A sequence of runs with PBE in VASP 6.6.1 is carried out to identify the pressure at which the density of MgSnN2 (R3m) equals 5.276 g/cm³ within 0.020 g/cm³. The settings considered here are restricted to 0, 2.5, 5, 7.5 and 10 GPa.

The search is begun at 0 GPa, where 4.907 g/cm³ is found. It is known that pressure raises the density. With the current value too low, the calculation was therefore repeated at 5 GPa, which yielded 5.109 g/cm³. From a straight line through the two most recent results, the target is expected at about 9.1 GPa. The run is made at 10 GPa, the nearest available setting, and gives 5.287 g/cm³. This lies within the tolerance, and the search was concluded after three runs.

In the table below, the runs are reproduced in the order in which they were made.

```json
[
  {"pressure (GPa)": 0, "density (g/cm³)": 4.907},
  {"pressure (GPa)": 5, "density (g/cm³)": 5.109},
  {"pressure (GPa)": 10, "density (g/cm³)": 5.287}
]
```